## Searching films that contain aluminium for a wanted surface energy

Which of these 8 films that contain aluminium has a surface energy of 1.27 J/m², within 0.02 J/m²? We calculate the surface energy for one candidate at a time, using EAM in LAMMPS 22 Jul 2025.

Before we start, it helps to look at the mean nearest-neighbour distance of each candidate. These values come from earlier calculations:

| candidate | crystal structure | film | mean nearest-neighbour distance (Å) |
|---|---|---|---|
| Al3Cu4(11-20) | R-3m | 5.4 Å | 2.525 |
| AlNiCu(11-20) | P3m1 | 4.0 Å | 2.518 |
| AlPb(100) | C2/m | 21.1 Å | 2.977 |
| Al3Ag(010) | C2/m | 8.9 Å | 2.786 |
| Al5Ag(001) | P2/m | 20.8 Å | 2.838 |
| AlCu3(001) | Pmmn | 9.0 Å | 2.507 |
| Al3Co2Ag2(010) | Cm | 4.3 Å | 2.598 |
| Al5Cu(001) | P2/m | 6.7 Å | 2.664 |

Earlier results tell us something useful about films that contain aluminium: when the mean nearest-neighbour distance is larger, the surface energy is mostly lower. This guides which candidate we pick. For AlNiCu(11-20), the first one we try, the surface energy is 1.62 J/m². Since the result is too high, the next candidate should have a larger mean nearest-neighbour distance. We take Al5Cu(001) (2.664 Å) and get 0.93 J/m². A linear estimate based on the last two results points to a mean nearest-neighbour distance of about 2.592 Å. We pick Al3Co2Ag2(010), whose mean nearest-neighbour distance of 2.598 Å is nearest among the remaining crystals, and get 1.38 J/m². This search ends without finding the crystal we wanted. According to the results so far and the rule we used to choose candidates, its mean nearest-neighbour distance should lie between 2.598 Å and 2.664 Å. None of the untried candidates has a mean nearest-neighbour distance in that range. Over all three runs, the closest result was the one for Al3Co2Ag2(010), at 1.38 J/m².